# Search over biaxial strain in the (100) plane for a prescribed density of Ba4ZrHfTi2O12 (Amm2)

To identify the biaxial strain in the (100) plane giving a density of 6.29 g/cm³ (tolerance 0.02 g/cm³) for Ba4ZrHfTi2O12 (Amm2), we performed PBE calculations in the unnamed plane-wave code at several settings. Runs are available at -2, -1, 0, +1 and +2 % and at no other settings.

At 0 %, the calculated value is 6.47 g/cm³. Given that stretching a crystal usually lowers its density, and that the value found so far is too high, the search continues at +1 %. The result there is 6.38 g/cm³. A straight line through the last two runs reaches the target at about +2.0 %. The nearest available setting is +2 %, which gives 6.30 g/cm³. As this falls within the tolerance, the search stops, having taken three runs in total.